At which biaxial strain in the (110) plane does the density of CdCu2GeTe4 (I-4) come to 6.11 g/cm³ within 0.01 g/cm³? This was determined from a series of PET-OMAD-S calculations performed with UPET. Runs are available at -0.75, 0, +0.75 and +1.5 % and at no other settings.

The first run, at 0 %, gives 6.06 g/cm³. The current value is too low. As stretching a crystal usually lowers its density, the appropriate next setting is −0.75 %, and this yields 6.11 g/cm³. With the target of 6.11 g/cm³ now matched within the tolerance, the search ends after two runs.